This search looks for the biaxial strain in the (100) plane that brings the maximum zone-centre phonon frequency without LO shift of Sr2PdO3 (Immm) to 562 cm⁻¹ within 6 cm⁻¹, using VASP with PBE. Calculations are possible at -1.5, -0.75, 0, +0.75 and +1.5 %, and at no other settings.

At 0 %, the first calculation comes out at 595 cm⁻¹. We are above the target, but one run does not give us a slope. At −0.75 %, the next run gives 625 cm⁻¹. Drawing a straight line through the last two points puts the target near +0.82 %. We run at +0.75 %, the closest setting we can use, and get 565 cm⁻¹. That meets the target: at +0.75 %, the value is 565 cm⁻¹. The search took three runs.